# Identifying, among crystals of four elements, a crystal with a specified volume per atom

Among 13 crystals of four elements, a crystal is sought with a volume per atom of 14.5 Å³, within a tolerance of 0.5 Å³. The volume per atom of each candidate is calculated in turn with SevenNet-0, using SevenNet 0.13.0.

The mean atomic mass of each candidate, already known, is listed in the following table.

| candidate | structure | mean atomic mass (u) |
|---|---|---|
| MnFeBi2O6 | P4/mmm | 62.47 |
| SrCa3In2Pd4 | P1 | 86.32 |
| ZrRuMo4N6 | P3m1 | 55.01 |
| NbPb2BiO6 | Pmm2 | 81.23 |
| V2W2Si5Ge3 | Pm | 68.99 |
| Cs2InAgBr6 | Fm-3m | 96.79 |
| Na2VFeO4 | C2/m | 27.10 |
| Na3TaNb2O9 | Cmmm | 38.65 |
| CrAgTeSe | R3m | 91.61 |
| HfTi2TaO8 | C2/m | 48.60 |
| MgHfZnSe4 | C2/m | 83.44 |
| YScIn2N4 | Cm | 52.44 |
| Ba3ZrNb2O9 | Cmmm | 55.53 |

Earlier results for crystals of four elements show that those with a higher mean atomic mass mostly have a larger volume per atom, and this guides the choice of candidates. The first calculation, for Na3TaNb2O9, gives a volume per atom of 12.8 Å³. To raise the result, the search moves to a higher mean atomic mass, selecting HfTi2TaO8 (48.60 u). The value obtained is 11.6 Å³. The outcome for HfTi2TaO8 runs against the guiding tendency and takes the value further from the target. The mean atomic mass is therefore an imperfect guide, and the search goes on. Since the value falls short of the target, the next candidate should have a higher mean atomic mass. The choice falls on Ba3ZrNb2O9 (55.53 u), which gives 14.7 Å³. The result matches the target of 14.5 Å³, so this crystal is the one sought.